Search over share of N replaced by P for a chosen mean nearest-neighbour distance of WN2 (P-6m2)

I want the share of N replaced by P at which WN2 (P-6m2) has a mean nearest-neighbour distance of 1.8549 Å, to within 0.0300 Å. The runs are PBEsol calculations in the unnamed plane-wave code. The settings available to me are 0, 25, 50, 75 and 100 %, and no others.

Run 1, at 75 %, gives 2.0326 Å. Too high. With a single run I cannot tell the direction, so I make a second run at 25 %, which gives 1.7241 Å. From a straight line through the last two runs the target should lie at about 46 %. At 50 %, the closest I can use, I get 1.8368 Å. That is within the tolerance, so I stop here after three runs.

Below is each run from the steps above, kept in the order I carried them out.

| share replaced (%) | mean nearest-neighbour distance (Å) |
|---|---|
| 75 | 2.0326 |
| 25 | 1.7241 |
| 50 | 1.8368 |